### Candidates among crystals of space group C2/m that contain oxygen for a wanted density of states near the Fermi level

The question was which of these 12 crystals of space group C2/m that contain oxygen has a density of states near the Fermi level of 0.10 states/eV per atom, give or take 0.02 states/eV per atom. I ran the candidates one by one with PBE in VASP 6.6.1.

From earlier calculations, the candidates have the following mean nearest-neighbour distances.

```
candidate   mean nearest-neighbour distance (Å)
Ca2VTeO6                                   2.06
Ca2HfRuO6                                  2.08
NaCoO2                                     2.00
HfRuSn2O6                                  2.10
Sr2HfTaO6                                  2.15
Ba2PbBiO6                                  2.31
TiO                                        2.05
MgZn2Hg2O5                                 2.16
LuNiAg2O4                                  2.04
Sr2RuSnO6                                  2.12
AlCo2CuO4                                  1.89
Sr2HfRuO6                                  2.12
```

Earlier results for crystals of space group C2/m that contain oxygen show that those with a larger mean nearest-neighbour distance mostly have a lower density of states near the Fermi level. I used that to pick the next candidate.

I started with Sr2RuSnO6, which gave 0.50 states/eV per atom. The value was too high, so the next candidate needed a larger mean nearest-neighbour distance. Ba2PbBiO6 has 2.31 Å. Its result was 0.11 states/eV per atom. That matches 0.10 states/eV per atom within the tolerance. This is the one. It took two runs.